**Adjusting biaxial strain in the (111) plane to reach a set maximum zone-centre phonon frequency without LO shift for Cu3Pd (Cu3Au type)**

Calculations with MEAM in LAMMPS serve to determine the biaxial strain in the (111) plane at which Cu3Pd (Cu3Au type) reaches a maximum zone-centre phonon frequency without LO shift of 222 cm⁻¹, within 1 cm⁻¹. The accessible settings are limited to -1, 0, +1 and +2 %, and no intermediate values can be run.

The search starts at 0 %, which gives 212 cm⁻¹. The result lies below the target, but one run cannot tell which way to move. At +1 %, the second run gives 207 cm⁻¹.

A run on the other side, at -1 %, follows because the last step led away from the target. It gives 222 cm⁻¹. That result lies within the tolerance, so the search stops here after three runs.